Which biaxial strain in the (001) plane brings Zn3As2 (Ia-3) to the target density?

Here we search for the biaxial strain in the (001) plane at which the density of Zn3As2 (Ia-3) equals 5.387 g/cm³ to within 0.009 g/cm³, using PET-OMat-S in UPET 0.3.1. The workflow supports runs at -2, -1, 0, +1 and +2 % and at no other settings.

Our first run is at 0 % and gives 5.431 g/cm³. The value so far is too high. Since stretching a crystal usually lowers its density, the next setting to try is +1 %, which gave 5.385 g/cm³. This meets the target of 5.387 g/cm³ within the tolerance, so no further runs are needed. An interpolation between the runs suggests that exactly 5.387 g/cm³ corresponds to about +0.96 %.